This section searches 10 crystals of space group R-3m that contain antimony for one with a density of 4.9 g/cm³. A deviation of 0.1 g/cm³ is allowed. Each candidate is calculated separately with PBE in VASP.

The table below shows the known mean atomic mass of each candidate.

```
candidate	mean atomic mass (u)
Si3Sb2	65.55
Sn3Sb2	119.93
Na3Sb2	62.50
AlIn2Sb3	103.65
Al3BSb2	55.88
Ge3Sb2	92.28
Sb3S2	85.88
Sb2As3	93.66
HgSbSe2	120.07
Sb2Te2O3	78.10
```

The choice of candidate follows earlier results. For crystals of space group R-3m that contain antimony, the mean atomic mass and the density mostly rise together.

1. First, Sb2Te2O3 is calculated. The result is 7.3 g/cm³.
2. The last result is above the target. So I looked for a lower mean atomic mass. Al3BSb2 has a mean atomic mass of 55.88 u and gives 4.9 g/cm³.

This crystal meets the target. No further candidates need to be checked.